### Minimum direct gap search among crystals that contain gallium

Candidates: 9 crystals that contain gallium. Target minimum direct gap 0.90 eV ± 0.05 eV. One calculation per candidate, r2SCAN, VASP. Candidates with their formation energy, as calculated before:

| candidate | structure | formation energy (eV/atom) |
|---|---|---|
| AlGaCu2Se2S2 | C2 | -0.752 |
| GaN | zinc blende | -0.672 |
| GaIn4P5 | I-4 | -0.393 |
| Al4Ga3InN8 | Cm | -1.071 |
| GaBPN | Pmc2_1 | -0.386 |
| Ga2AsP | P-4m2 | -0.482 |
| VGaC2 | P6_3mc | 0.254 |
| Al2Ga3Sb5 | C2 | -0.239 |
| Ga2InN3 | Imm2 | -0.459 |

Previous results for crystals that contain gallium: higher formation energy, mostly smaller minimum direct gap. Used to order the candidates. Run 1, AlGaCu2Se2S2: minimum direct gap 1.35 eV. Above target, so higher formation energy next: Ga2AsP, formation energy -0.482 eV/atom, gives 1.55 eV. Against the heuristic: Ga2AsP is further from the target. Formation energy is not all that counts. Continuing. Since the result was too high, Al2Ga3Sb5 was chosen next for its higher formation energy of -0.239 eV/atom. A value of 1.01 eV was obtained. Above target. The next candidate, VGaC2, has a higher formation energy of 0.254 eV/atom and returns 0.91 eV. This crystal fits. No further candidates checked.